Calculations with LDA in GPAW show at which biaxial strain in its plane the film height of SnSb2Te4 (single layer) comes to 10.759 Å, within 0.020 Å. We can compute results at 0, +0.75, +1.5 and +3 %, and at no other setting.

A first run at 0 % gives 10.925 Å. The search started from an extreme setting. That run gave a value that was too high. All remaining settings therefore lie on one side. The next choice was +1.5 %, which gave 10.762 Å. This meets the target of 10.759 Å within the tolerance. The search ends after two runs.